## A hunt through crystals of three elements for a target density

Among 9 crystals of three elements, we calculate the density of one candidate at a time with PBEsol+D3(BJ) in GPAW 26.7.0, looking for one within 0.10 g/cm³ of 5.31 g/cm³. What we already know is the mean atomic mass of each crystal:

```
candidate             mean atomic mass (u)
Cu2PI (P3m1)                          71.2
MgZnF4 (Cmmm)                         27.6
LiAlC (half-Heusler)                  15.3
Cd3Te2Se (P3m1)                      111.9
GaIn2As3 (P3m1)                       87.4
Ga4BiP3 (P-43m)                       72.6
AlGaO3 (R3c)                          28.9
Al2AsP (Pmn2_1)                       40.0
InBP2 (R3m)                           46.9
```

Earlier results for crystals of three elements offer a useful guide: those with a higher mean atomic mass mostly have a higher density as well. Our first calculation, for GaIn2As3, gives 5.65 g/cm³. The result is above the target, so we turn to a crystal with a lower mean atomic mass, namely Ga4BiP3 (72.6 u), which gives 5.39 g/cm³. With this result, the search is over: this is the crystal we wanted, found after two runs.